For 13 crystals that contain indium, a minimum direct gap of 2.02 eV is sought, within 0.06 eV. One candidate at a time is calculated, using PBE in the unnamed code.

Earlier calculations give the following values of mean nearest-neighbour distance for the candidates.

```
candidate   structure  mean nearest-neighbour distance (Å)
GaInHgTe4         I-4                                2.730
Sc3Al2InN6       P4mm                                2.095
MnIn2O4        spinel                                2.128
YInPb2Te5        P2_1                                2.963
ScInN2           P3m1                                2.129
Li7InO4          C2/m                                1.866
ScInO3           R-3c                                2.072
GaInN2         P4/nmm                                2.114
AlInAsP         P-4m2                                2.496
GaInP2          P-4m2                                2.449
NbInO4           Cmmm                                2.019
AlInCu2O4       P-3m1                                1.916
GaIn3O6            R3                                2.074
```

The choice is guided by earlier results for crystals that contain indium. In these, a larger mean nearest-neighbour distance mostly went with a smaller minimum direct gap. A first calculation is made for ScInO3. It gives 1.92 eV. This is too low. So a crystal with a smaller mean nearest-neighbour distance is taken next: NbInO4, with 2.019 Å. It gives 2.00 eV. The target is met by NbInO4, with 2.00 eV. In all, two runs were made.